# Hf2Ni2Sn (P4/mbm): reaching a target mean nearest-neighbour distance by varying the strain along [001] under uniaxial stress

This search concerns Hf2Ni2Sn (P4/mbm). We want its mean nearest-neighbour distance to come to 2.6437 Å, within 0.0005 Å, by choosing the strain along [001] under uniaxial stress. Each setting is calculated with SevenNet-0 in SevenNet. The runs are limited to -1, -0.5, 0, +0.5 and +1 %.

We start at −1 %. The result is 2.6465 Å. The first run was made at an extreme setting. Its result was too high. That leaves only the settings on one side. The next choice is 0 %, which gives 2.6414 Å. Draw a straight line through the last two results. It meets the target near −0.45 %. The closest setting we can use is −0.5 %, which gives 2.6439 Å. The value lies within the tolerance. We stop after three runs.